For GeO2 (rutile), we want the biaxial strain in the (001) plane at which its minimum direct gap equals 2.097 eV within 0.020 eV. Runs with r2SCAN in GPAW settle this. All structures used here had first been relaxed with PBEsol. Calculations were possible only at -1.2, 0, +1.2 and +2.4 %.

The search begins at 0 %, with a result of 2.209 eV. Since the value is too high and one run leaves the direction open, we add a run at +1.2 %, giving 2.101 eV. That is close enough to the target of 2.097 eV, and the search stops after two runs.